Tuning the strain normal to the plane of LaAuGe (P6_3mc) by biaxial strain in the (0001) plane

Calculations (r2SCAN+SOC, the unnamed code) are used to find at which biaxial strain in the (0001) plane the strain normal to the plane of LaAuGe (P6_3mc) equals -1.8 %, to within 0.2 %. No settings other than -1.5, -0.75, +0.75 and +1.5 % can be run.

The search begins at -1.5 %, which gives 2.0 %. Result so far: too high. It is known that a crystal that is stretched in a plane usually gets thinner across it. Accordingly, -0.75 % was run next and gave 1.1 %. The last two runs, joined by a straight line, put the target near +1.67 %. At +1.5 %, the nearest available setting, -1.8 % is obtained. At +1.5 %, -1.8 % lies within the tolerance. The search ends after three runs.